The question is which of 14 crystals of two elements has a Drude plasma energy of 7.947 eV, within 0.200 eV. The Drude plasma energy is calculated for one candidate at a time with PBE+rVV10L in VASP 6.6.1. Earlier calculations give the Fermi velocity for every candidate, listed below.

| candidate | structure | mean Fermi velocity (×10⁵ m/s) |
|---|---|---|
| SnP | rock salt | 13.7 |
| TiAl | P4/mmm | 3.7 |
| ScAg | CsCl type | 4.4 |
| NbB2 | P6/mmm | 8.2 |
| NbC | WC type | 3.6 |
| TaAl3 | I4/mmm | 3.4 |
| ScRu | CsCl type | 5.2 |
| SnAs | rock salt | 14.5 |
| SnSb | rock salt | 13.3 |
| Al2Pt | antifluorite | 9.9 |
| ScCd | CsCl type | 3.3 |
| MoB2 | P6/mmm | 6.4 |
| ScPt | CsCl type | 7.2 |
| TaB2 | P6/mmm | 8.6 |

For crystals of two elements, earlier results show that those with a higher Fermi velocity mostly have a higher Drude plasma energy. That helps decide which candidate to try next. First up is TiAl, and its Drude plasma energy is 4.813 eV. Since the result is too low, I moved to a crystal with a higher Fermi velocity, namely Al2Pt (9.9 ×10⁵ m/s), which gives 7.941 eV. With this result the crystal counts as a match for 7.947 eV, and no further candidates need to be checked.